To establish the biaxial strain in the (110) plane at which the in-plane stress of Si2GeSn (P-4m2) equaled 0.862 GPa to within 0.100 GPa, a series of LDA calculations was run in VASP 6.6.1. Only the settings -1, -0.5, +0.5 and +1 % were available for the calculations.

A first calculation was performed at +1 % and yielded 1.245 GPa. Because more stretching needs more tensile stress and the last result was too high, the search proceeded to −0.5 %. This run gave −0.644 GPa. A linear estimate from the last two runs placed the target near +0.70 %. The run at +0.5 %, the closest available setting, yielded 0.636 GPa. No available setting met the target. The target of 0.862 GPa lay between the results for +0.5 % and +1 %, which are neighbouring settings, but neither result fell within the tolerance. The closest was +0.5 %, with 0.636 GPa. Linear interpolation between the two results placed the target at about +0.69 %.